# Progress on a search of films with (100) faces by work function

The question is which of 12 films with (100) faces has a work function of 4.339 eV, within 0.050 eV. We calculate the work function with PBEsol in VASP 6.6.1, one candidate at a time. Below are the values of mean nearest-neighbour distance for all candidates, as obtained in earlier calculations.

<table>
<tr><th>candidate</th><th>crystal structure</th><th>film</th><th>mean nearest-neighbour distance (Å)</th></tr>
<tr><td>TiSi2(100)</td><td>Cmcm</td><td>5.3 Å</td><td>2.500</td></tr>
<tr><td>BaSi(100)</td><td>Cmcm</td><td>5.0 Å</td><td>2.766</td></tr>
<tr><td>InAgBi(100)</td><td>Imm2</td><td>6.4 Å</td><td>2.879</td></tr>
<tr><td>NbMo2(100)</td><td>Fmmm</td><td>6.3 Å</td><td>2.591</td></tr>
<tr><td>Co2Pd(100)</td><td>Immm</td><td>6.5 Å</td><td>2.406</td></tr>
<tr><td>CeBiS2O(100)</td><td>P4/nmm</td><td>6.0 Å</td><td>2.535</td></tr>
<tr><td>RuAs2(100)</td><td>Pnnm</td><td>10.9 Å</td><td>2.393</td></tr>
<tr><td>TiRuMo2N2(100)</td><td>Imm2</td><td>6.3 Å</td><td>2.047</td></tr>
<tr><td>Al4Ni3Pt(100)</td><td>Cmmm</td><td>11.6 Å</td><td>2.466</td></tr>
<tr><td>NiIrGe2(100)</td><td>Pmn2_1</td><td>5.4 Å</td><td>2.378</td></tr>
<tr><td>V3B2(100)</td><td>P4/mbm</td><td>5.7 Å</td><td>2.016</td></tr>
<tr><td>Sc2InNi2(100)</td><td>P4/mbm</td><td>7.1 Å</td><td>2.547</td></tr>
</table>

Earlier results for films with (100) faces show that those with a larger mean nearest-neighbour distance mostly have a smaller work function. We use this to guide the choice of candidates. Our first calculation was for Co2Pd(100). Its work function is 4.488 eV. The target lies lower, so we went to a crystal with a larger mean nearest-neighbour distance: Al4Ni3Pt(100), at 2.466 Å, which gives 4.352 eV. That matches the target of 4.339 eV within the tolerance, and the search ends after two runs.